The bulk modulus of crystals that contain tantalum and the search for a given value

Which of 8 crystals that contain tantalum has a bulk modulus of 129.8 GPa, within 6.0 GPa? To find out, I calculated the bulk modulus of the candidates one at a time with PET-OMat-S in UPET 0.3.1. From earlier calculations, the mean nearest-neighbour distance of every candidate is already known. The values are as follows.

| candidate | structure | mean nearest-neighbour distance (Å) |
|---|---|---|
| TaNbRu6 | P4/mmm | 2.7564 |
| TiTaSiGe | Cm | 2.6150 |
| TiTaMoP3 | P3m1 | 2.4954 |
| TaNb2V3N6 | P-6 | 1.9941 |
| Ta2VC3 | I4/mmm | 2.1481 |
| TaMo3N4 | P-3m1 | 2.1770 |
| TiTaAl2 | P4/mmm | 2.8341 |
| TaMo7 | P2/m | 2.7291 |

Among crystals that contain tantalum, a larger mean nearest-neighbour distance has mostly gone together with a lower bulk modulus in earlier results, and this guided the search.

The first candidate was TaMo3N4, for which the bulk modulus came out as 349.3 GPa. The result being too high, the next candidate was TiTaAl2, which has a larger mean nearest-neighbour distance (2.8341 Å). It gave 128.8 GPa. The search can stop here, as this crystal matches the target value, 129.8 GPa.